Search over pressure for a chosen lattice parameter a of MgTiO3 (P4mm)

Which pressure brings the lattice parameter a of MgTiO3 (P4mm) to 3.668 Å, give or take 0.002 Å? The answer comes from PBEsol calculations in ABINIT 10.8.3. No values are stored for settings other than 0, 2.5, 5 and 10 GPa.

A first calculation at 0 GPa yields 3.682 Å.

So far the result is too high, and pressure usually shortens the lattice parameters. This points to 5 GPa as the next setting. It gives 3.661 Å.

A linear estimate from the previous two runs gives about 3.3 GPa. Next comes 2.5 GPa, the nearest available setting, with 3.668 Å.

This is within the tolerance, so the search ends here.